For As4SeS (Pc), the task is to find the pressure at which the lattice parameter b equals 10.47 Å to within 0.01 Å. The runs below are rev-vdW-DF2 calculations done in VASP. Calculations are available at 0, 1, 2 and 3 GPa and at no other settings.

At 0 GPa, the first run gives a value of 10.72 Å. We know that pressure usually shortens the lattice parameters. With the current value too high, this points to 1 GPa as the next setting, which gives 10.60 Å.

The last two runs define a straight line, which crosses the target at about 2.1 GPa. At 2 GPa, the nearest available setting, the result is 10.52 Å. A straight line through the last two runs reaches the target at about 2.6 GPa. The nearest available setting is 3 GPa, which gives 10.47 Å. With this result close enough to 10.47 Å, the search ends after four runs.

For reference, the following table collects every run from this section in the order they were made.

```
pressure (GPa)  b (Å)
0               10.72
1               10.60
2               10.52
3               10.47
```